The goal is a maximum zone-centre phonon frequency without LO shift of 134 cm⁻¹, within 20 cm⁻¹, found among 12 crystals of two elements. The maximum zone-centre phonon frequency without LO shift of each candidate is calculated in turn with PET-OMAD-S in UPET 0.3.1. The mean atomic mass of every candidate is already known and listed below.

| candidate | mean atomic mass (u) |
|---|---|
| Ag9Sn5 (P3m1) | 112 |
| CuBr (wurtzite) | 72 |
| Mg3P (Cu3Au type) | 26 |
| CsI (CsCl type) | 130 |
| NbP2 (C2/m) | 52 |
| Nb2S5 (I4/mmm) | 49 |
| YGa3 (Cu3Au type) | 75 |
| CdTe (zinc blende) | 120 |
| InI (Cmcm) | 121 |
| LuIn3 (Cu3Au type) | 130 |
| Si3P4 (I-43d) | 30 |
| ZrO2 (P2_1/c) | 41 |

Earlier results for crystals of two elements show that those with a higher mean atomic mass mostly have a lower maximum zone-centre phonon frequency without LO shift. We use this to choose the next candidate.

The first candidate is Ag9Sn5. Its maximum zone-centre phonon frequency without LO shift comes out at 170 cm⁻¹.

That is too high, so next is a crystal with a higher mean atomic mass. This is CdTe, at 120 u, and it gives 144 cm⁻¹.

That matches 134 cm⁻¹ within the tolerance, so this is our crystal.